Target: a formation energy of -1.68 eV/atom ± 0.10 eV/atom, sought among 14 crystals that contain lead. Each candidate is a separate PBE calculation in VASP. The table below lists the volume per atom of each candidate, taken from earlier calculations.

| candidate | volume per atom (Å³) |
|---|---|
| SrPbS2O8 (Pmc2_1) | 13.7 |
| GePb8C (Imm2) | 35.8 |
| Ba3Ge2Pb7 (C2/m) | 33.0 |
| Co2Rh2Pb5 (Fmmm) | 20.7 |
| Ba4Sn5PbO15 (P4/mmm) | 14.6 |
| ZnSnPb6Te8 (P2/m) | 33.6 |
| ZrHfPb2O6 (I4mm) | 14.7 |
| Ba2RuPbO6 (C2/m) | 15.1 |
| PbTe (CsCl type) | 31.9 |
| ZnPb4Te3S2 (Cm) | 32.8 |
| Ba2SnPbAs2I2 (Pmm2) | 51.1 |
| Zn3Hg3Pb2S8 (P3m1) | 26.1 |
| SrTiSnPbO6 (F-43m) | 13.2 |
| Zn2Hg3PbS6 (P3m1) | 25.8 |

The choice was guided by earlier results for crystals that contain lead: where the volume per atom is larger, the formation energy is mostly higher as well.

A first calculation for Co2Rh2Pb5 returns 0.13 eV/atom. With the result too high, the next choice is SrTiSnPbO6, which has a smaller volume per atom (13.2 Å³). The calculation gives -2.25 eV/atom. Draw a straight line through the last two results. It reaches the target near a volume per atom of 15.0 Å³. The closest remaining candidate is Ba2RuPbO6 (15.1 Å³), and it gives -1.66 eV/atom. The search ends with this crystal, whose result is within the tolerance.